Using LAMMPS with EAM, we looked for the share of Ta replaced by Ag at which Ta5W3 (Im-3m) attains a lattice parameter a of 6.441 Å, accepting results within 0.002 Å. Runs are available at 0, 60, 80 and 100 % and at no other settings.

Our first calculation was done at 60 %. It yields 6.482 Å. This is too high. We needed a second point to see which direction helps and chose 80 %, which gives 6.452 Å. Since the previous step had not gone far enough, we moved further in the same direction, to 100 %, which gives 6.440 Å. The result falls within the tolerance, so this setting is the one we keep.